Looking for the biaxial strain in the (100) plane that gives InAuS3 (C2/c) an in-plane stress of -1.36 GPa (within 0.10 GPa). Using PBE in the unnamed code. Settings are limited to -2.4, -1.2, +1.2 and +2.4 %. Other values cannot be run.

Initial setting +1.2 %. Got 0.58 GPa.

So far the value is too high. We know that more stretching needs more tensile stress. That points to -1.2 %, which gives -0.65 GPa.

By a straight line through the last two points, the target lies at about -2.6 %. The run at -2.4 %, the closest setting available, gives -1.35 GPa.

This is within the tolerance of the target. The search ends.